Worked exercise: from a list of 15 crystals of space group P-4m2, identify one with a minimum direct gap of 2.482 eV, give or take 0.090 eV. The calculations use PBEsol in Quantum ESPRESSO and are done one by one.

The table below gives the formation energy of each candidate, taken from earlier calculations.

```
candidate,formation energy (eV/atom)
Al4AsP3,-0.5375
Zr2HfSiO8,-3.0734
SiGePb2O8,-1.2222
HfSnC2,0.3232
Zr2HfSnO8,-3.0376
LaNbO4,-2.9005
AlGa3Sb2As2,-0.1882
Hf3SnO8,-3.1001
B2SbP,0.0921
ZrHf3O8,-3.5996
Al4As3P,-0.4682
Cd4TeSeS2,-0.5203
SiPbC2,0.7412
Nb2Co2SiGe,-0.6255
Cd4TeS3,-0.5372
```

Previous results for crystals of space group P-4m2 suggest that a higher formation energy generally accompanies a smaller minimum direct gap. The choice of candidate is guided by this. Take SiPbC2 first. Its calculated minimum direct gap is 1.130 eV. To bring the value up, we move to SiGePb2O8, whose formation energy of −1.2222 eV/atom is lower. Its result is 0.558 eV. Contrary to the rule of thumb, SiGePb2O8 takes us further from the target. Clearly the formation energy does not settle the matter alone, and we continue. Since the value is too low, we choose Hf3SnO8, with a lower formation energy of −3.1001 eV/atom, and obtain 2.594 eV. A straight line through the last two results puts the target at a formation energy of about −2.9968 eV/atom. Of the candidates left, Zr2HfSnO8 (−3.0376 eV/atom) comes nearest, and it gives 2.526 eV. That matches the target of 2.482 eV, so this crystal is the one sought.